**Picking one of the crystals that contain gallium by its minimum direct gap**

The task is to find, among 10 crystals that contain gallium, a crystal with a minimum direct gap of 3.17 eV give or take 0.10 eV. We work through the candidates one by one, using PBEsol in SIESTA. All calculations start from crystal structures relaxed with PBE.

The following table gives the known mean atomic mass for every candidate.

| candidate | structure | mean atomic mass (u) |
|---|---|---|
| AlGaSnO5 | P2/m | 36.9 |
| AlGa4As5 | I-4 | 68.0 |
| Ga2O3 | C2/m | 37.5 |
| Al2GaN3 | Cm | 27.6 |
| Y2Sc4GaN7 | R3m | 37.5 |
| TaGaSn2O6 | P4/mmm | 58.4 |
| YGaO3 | I4/mcm | 41.3 |
| YGa2N3 | Immm | 45.1 |
| Al2GaInO6 | R3 | 33.5 |
| AlGaO3 | R-3 | 28.9 |

Earlier results for crystals that contain gallium show that those with a higher mean atomic mass mostly have a smaller minimum direct gap. We use this to guide the choice among the candidates.

The first candidate is Ga2O3, and its minimum direct gap comes out at 1.81 eV. We are too low, which points to a crystal with a lower mean atomic mass. With 27.6 u, Al2GaN3 fits, and it gives 3.22 eV. This is the crystal that meets the target, found after two runs.